Consider MgSe (zinc blende). Calculations with r2SCAN in VASP 6.6.1 are used to find the share of Se replaced by S at which its lattice parameter a equals 5.863 Å, to within 0.010 Å. Only the settings 0, 25, 50 and 100 % are open to calculation, so the search proceeds over this list alone.

We begin at 0 % and obtain 5.939 Å.

With the first setting taken from one end of the range, the value it gives is too high, and so the search can only continue in one direction. Moving on to 50 %, we obtain 5.794 Å.

Drawing a straight line through the last two results, we expect the target near 26 %. We therefore run at 25 %, the closest setting available, and obtain 5.866 Å.

This falls within the tolerance, and with it the search ends after three runs in all.